## Solution: choosing the pressure that gives CrI3 (BiI3 type) its wanted band gap

The task is to find the pressure at which CrI3 (BiI3 type) has a band gap of 1.09 eV, within 0.01 eV. The runs use PBE+D3(BJ) in the unnamed code. At settings other than 0, 0.3, 0.7, 1.5 and 3 GPa, no runs are possible.

The first run, at 1.5 GPa, gives 1.00 eV. Since the value is too low and a single run gives no direction, a second run follows at 0.3 GPa, with 1.07 eV. A straight line through the last two runs reaches the target at about -0.04 GPa. The nearest available setting is 0 GPa, which gives 1.09 eV. Since this lies within the tolerance of the target value, no further runs are needed.